Among 11 crystals that contain gallium, we look for one whose volume per atom equals 30.5 Å³ to within 0.8 Å³. The volume per atom is calculated with PET-OMat-S in UPET, one candidate after another. We already know the mean atomic mass of all the candidates, and it is given in the following table.

```
candidate           mean atomic mass (u)
AlGa5SbAs5 (Pm)                     72.7
YScGaN3 (P3m1)                      40.9
GaIn2SbP2 (Imm2)                    80.5
Zn2Ga2C3 (R3m)                      43.7
GaIn2As2N (Imm2)                    77.2
GaIn2Sb2As (I-4m2)                 103.0
Al4GaBAs6 (Cm)                      53.2
ScGaO3 (R-3)                        32.5
GaIn5As5N (Cm)                      86.0
AlGa2InAs4 (I-42m)                  72.6
Sc3AlGaN5 (Imm2)                    30.2
```

Earlier results for crystals that contain gallium show that those with a higher mean atomic mass mostly have a larger volume per atom, and this guides our choice among the candidates.

1. We start with ScGaO3, whose volume per atom comes out as 11.0 Å³.
2. As the last result is too low, we pick GaIn2Sb2As, whose mean atomic mass of 103.0 u is higher, and find 32.0 Å³.
3. As the last result is too high, we pick GaIn5As5N, whose mean atomic mass of 86.0 u is lower, and find 26.0 Å³.

At this point the search can go no further. The rule we have followed, together with what the calculations have shown, puts the mean atomic mass of the wanted crystal somewhere between 86.0 u and 103.0 u, yet none of the remaining candidates lies there. Of everything computed in the three runs, the value for GaIn2Sb2As came closest, at 32.0 Å³.